**Target band gap of CdSi2SnO7 (C2) reached through the biaxial strain in the (001) plane**

Calculations with PBEsol in SIESTA 5.4.2 are used to find the biaxial strain in the (001) plane at which CdSi2SnO7 (C2) has a band gap of 2.44 eV, to within 0.01 eV. The geometries were taken from an earlier relaxation with PBE. Calculations are available for -1.5, -0.75, 0, +0.75 and +1.5 % only.

A first run at +0.75 % gives 2.36 eV. With the value too low and only one run available, the direction is unknown. A second run is therefore made at +1.5 %, giving 2.28 eV. A linear estimate from the last two runs places the target at about 0.00 %, so the nearest available setting, 0 %, is used. It gives 2.44 eV. The target is thus met within the tolerance after three runs.

The complete sequence of runs is given in the table below.

```
strain (%)  band gap (eV)
0.75                 2.36
1.5                  2.28
0                    2.44
```